# Finding the biaxial strain in the (001) plane that gave WMo3Te8 (Pm) a set mean nearest-neighbour distance

Aim of this series: the biaxial strain in the (001) plane giving WMo3Te8 (Pm) a mean nearest-neighbour distance of 2.7391 Å within 0.0005 Å, found from runs with PBE+D3(BJ) in VASP 6.6.1. Settings available for the runs: -1.5, 0, +1.5 and +3 %. Nothing in between could be run.

Started at +1.5 %. Result: 2.7375 Å.

The value so far was too low. Since stretching a crystal usually moves its atoms apart, the next run used +3 %, on the side this pointed to, and gave 2.7401 Å.

No setting met the target of 2.7391 Å. The neighbouring settings +1.5 % and +3 % bracketed it, but neither result was within the tolerance. The closest was +3 %, with 2.7401 Å. A straight line between the two results reached the target at about +2.4 %.